Reaching a set maximum zone-centre phonon frequency without LO shift in WO3 (ReO3 type) by varying the biaxial strain in the (001) plane

The question is which biaxial strain in the (001) plane gives WO3 (ReO3 type) a maximum zone-centre phonon frequency without LO shift of 575 cm⁻¹, to within 1 cm⁻¹. I answered it with PBEsol calculations in Quantum ESPRESSO. Runs are only available at 0, +0.8, +1.6 and +2.4 %.

A first run at 0 % gives 581 cm⁻¹.

The value from the first run, at the edge of the available settings, is too high. That leaves one direction only, and +0.8 % gives 578 cm⁻¹.

A straight line through the last two runs reaches the target at about +1.60 %. The nearest available setting is +1.6 %, which gives 575 cm⁻¹.

That meets the target of 575 cm⁻¹ within the tolerance, so no further runs are needed.